Tuning the lattice parameter a of NbSeS (Pm) by share of Nb replaced by Bi

Calculations with r2SCAN+D3(BJ) in the unnamed plane-wave code are used to find the share of Nb replaced by Bi that brings the lattice parameter a of NbSeS (Pm) to 6.01 Å, within 0.01 Å. Calculations can be done at 0, 8.33, 12.5 and 25 % and at no other setting.

At 25 %, the first run gives 6.14 Å.

A value that is too high at the outermost setting leaves a single direction open. The search therefore continues with 12.5 % and obtains 6.01 Å. The result lies close enough to 6.01 Å, so the search stops after two runs.